The question addressed here was at which strain along [010] under uniaxial stress the minimum direct gap of AlGa2N3 (Cmc2_1) would equal 2.509 eV to within 0.010 eV. It was answered with PBEsol calculations in VASP. The grid of settings comprised 0, +1.2, +2.4 and +3.6 % only.

The search began at 0 %, where the value was 2.664 eV. The starting run was made at the end of the available range, and its value was too high. Only settings on one side were left, and +2.4 % was tried next. It gave 2.514 eV. The value was within the tolerance, and the search was complete after two runs.